The question is which of 14 films with (110) faces that contain tellurium has an ionisation energy of 4.07 eV, within 0.06 eV. The ionisation energy was calculated for one candidate at a time, with PBEsol in VASP.

Earlier calculations provide the mean nearest-neighbour distance for every candidate, as shown in the following table.

```
candidate          crystal structure                     film  mean nearest-neighbour distance (Å)
Pb3TeSeS(110)                   I4mm                    9.3 Å                                2.881
Be3Te2Se(110)                      –  12 Å, Se at the surface                                2.316
SnPbTe2(110)                       –  10 Å, Sn at the surface                                3.088
WSnTe2S2(110)                   Imm2                   10.7 Å                                2.513
Cd3TeSe2(110)                 Cmc2_1                    4.3 Å                                2.601
AgInTe2(110)                   I-42d                    4.5 Å                                2.705
Zr3Sn3Te2S10(110)                  –   8 Å, Te at the surface                                2.479
ZnCdTeSe(110)                      –   9 Å, Se at the surface                                2.528
Sn4Pb2Te3Se3(110)               P2/m                    7.6 Å                                2.828
Pb3TeSe2(110)                   P2/m                   11.4 Å                                2.918
Li2Te(110)              antifluorite                   11.5 Å                                2.748
Cd5Te2S3(110)                      –  10 Å, Te at the surface                                2.535
In2TeS(110)                   Pmn2_1                    7.8 Å                                2.702
Cs2Te(110)                      Pnma                    9.7 Å                                3.670
```

Earlier results for films with (110) faces that contain tellurium show that those with a larger mean nearest-neighbour distance mostly have a lower ionisation energy, and this is used to guide the choice of candidates.

For the first candidate, Cd3TeSe2(110), the ionisation energy comes out as 5.81 eV. That is too high, so the next candidate should have a larger mean nearest-neighbour distance: Cs2Te(110), at 3.670 Å. It gave 3.09 eV. Too low, so SnPbTe2(110) was next, as its mean nearest-neighbour distance of 3.088 Å is smaller. The result was 4.09 eV. This is the crystal in question, and the search ends after three runs.